## Search for the thickness of a film with (10-10) faces at which AlAs (wurtzite) reaches a given band gap

The search looks for the thickness of a film with (10-10) faces that brings the band gap of AlAs (wurtzite) to 2.57 eV within 0.05 eV, using revPBE calculations in SIESTA. Before these calculations, each structure was relaxed with r2SCAN. Only the settings 3.5, 7, 10.5 and 14 Å are available for runs.

The search starts at 14 Å with a result of 1.57 eV.

The first run was made at an end of the range, and its value falls short of the target. This leaves settings on one side only, and 7 Å, run next, gives 1.71 eV.

The last step moved toward the target without reaching it. At 3.5 Å, further on, the result is 2.59 eV.

This is within the tolerance, so the search ends.